We sought the pressure at which the lattice parameter c of InAgPCl (P-6m2) reaches 5.450 Å, within 0.010 Å, using PBE calculations in VASP. Only the settings 0, 2, 4 and 6 GPa can be computed.

At 0 GPa, the first calculation gave 5.607 Å.
So far the result is too high. It is known that pressure usually shortens the lattice parameters. The search therefore moves to 4 GPa. There the value is 5.481 Å.
A further step in the same direction, to 6 GPa, gave 5.433 Å.
The search ends without a suitable setting. The neighbouring settings 4 GPa and 6 GPa bracket the target of 5.450 Å. Both results lie outside the tolerance. The nearer result is 5.433 Å, obtained at 6 GPa. Linear interpolation places the target at about 5.3 GPa.